Screening crystals that contain gallium for a target mean nearest-neighbour distance

The question is which of 9 crystals that contain gallium has a mean nearest-neighbour distance of 1.9860 Å, within 0.0200 Å. The mean nearest-neighbour distance is calculated one candidate at a time with SevenNet-0 in SevenNet.

The known mean atomic mass of each candidate is given in the following table.

| candidate | structure | mean atomic mass (u) |
|---|---|---|
| Li2Ga2SO3 | Pc | 29.17 |
| Al6Ga2SbP7 | Cm | 39.99 |
| AlGa4P5 | Imm2 | 46.07 |
| YSc3Ga3In2N9 | P31m | 43.81 |
| V3Ga3N8 | P-6 | 33.86 |
| Sc3GaN4 | R-3m | 32.58 |
| AlGaIn2P4 | Pmm2 | 56.28 |
| AlGaIn2As4 | P3m1 | 78.25 |
| LiGaTe2 | I-42d | 82.97 |

Earlier results indicate a rule for crystals that contain gallium. Those with a higher mean atomic mass mostly show a larger mean nearest-neighbour distance. The search relies on this rule.

We start with LiGaTe2. The calculation gives 2.6906 Å. The target is lower than this result. A candidate with a lower mean atomic mass is therefore chosen. Al6Ga2SbP7, at 39.99 u, gives 2.3871 Å. The result exceeds the target. So we choose Li2Ga2SO3, whose mean atomic mass is lower at 29.17 u. Its result is 1.9633 Å. A straight line through the last two results puts the target at a mean atomic mass of about 29.75 u. Of the crystals left, Sc3GaN4 comes nearest with 32.58 u, and it gives 2.2144 Å. The search does not find the wanted crystal. Its mean atomic mass is expected between 29.17 u and 32.58 u, according to the results and the guiding rule. No untried candidate has a mean atomic mass in that interval. The best result so far belongs to Li2Ga2SO3, with 1.9633 Å. This conclusion rests on four runs in total.